Target: a minimum direct gap of 1.148 eV, within 0.100 eV, among 8 crystals that contain aluminium. Method: PBEsol in VASP 6.6.1, one candidate per run. Before the search starts, the mean nearest-neighbour distance of the candidates is already available from earlier calculations. The values are collected here.

```
candidate	mean nearest-neighbour distance (Å)
Y3Al5N8 (Cm)	1.9551
AlGa3Sb2As2 (Cm)	2.5056
Al2Ga3As5 (Imm2)	2.4542
Y2ScAlN4 (R3m)	2.2682
AlI3O9 (P6_3)	1.8413
AlWO4 (C2/m)	1.8997
AlCd2AgSe4 (I-42m)	2.4898
ScAl3O6 (P-3m1)	1.8930
```

A guide for the search comes from earlier results for crystals that contain aluminium. Within this group, a larger mean nearest-neighbour distance mostly goes with a smaller minimum direct gap.

The first candidate is Y3Al5N8, with a minimum direct gap of 2.443 eV. Because the last result exceeds the target, Y2ScAlN4 is taken next for its larger mean nearest-neighbour distance of 2.2682 Å. Its result is 1.052 eV. That is within the tolerance, so this is the crystal the search was meant to find.